Screening crystals that contain scandium for a specified volume per atom

One candidate at a time, the volume per atom of 12 crystals that contain scandium is calculated with r2SCAN in VASP 6.6.1 until one comes to 10.49 Å³, within 0.70 Å³. The following table gives the known mean atomic mass of every candidate.

| candidate | structure | mean atomic mass (u) |
|---|---|---|
| MgScF3 | cubic perovskite | 25.25 |
| Sc4ZrF2 | P-3m1 | 44.15 |
| Sc2Al | P6_3/mmc | 38.96 |
| La3ScAs4 | Pm-3m | 95.17 |
| ScAl7N8 | Cm | 21.62 |
| ScF3 | ReO3 type | 25.49 |
| ScAl3 | I4/mmm | 31.48 |
| ScGa | rock salt | 57.34 |
| ScAl3N4 | Imm2 | 22.74 |
| ScB | zinc blende | 27.88 |
| Rb2NaScF6 | Fm-3m | 35.29 |
| ScBi2 | cubic Laves | 154.31 |

Among crystals that contain scandium, a higher mean atomic mass mostly goes with a larger volume per atom, according to earlier results. The search uses this. The search starts with ScAl3, which gives 17.57 Å³. Too high. The next choice is ScAl7N8, whose mean atomic mass is lower at 21.62 u. It yields 10.87 Å³. This is the crystal that was looked for, after two runs.